This study identifies, by calculation, the thickness of a film with (11-20) faces required for the surface energy of ZrBeSi (P6_3/mmc) to equal 2.42 J/m² within 0.01 J/m². All runs use PBEsol as implemented in GPAW 26.7.0. The search is restricted to the discrete settings 3.7, 5.6, 7.4 and 9.3 Å.

At 9.3 Å, the first run returns 2.54 J/m². The starting setting lay at the end of the available range and produced a value that was too high. Only settings on one side are thus admissible, and 5.6 Å, tested next, gives 2.51 J/m². The last step went the right way but stopped short of the target, so 3.7 Å is tried next, returning 2.42 J/m². Agreement with 2.42 J/m² is thus achieved within the tolerance, concluding the search after three runs.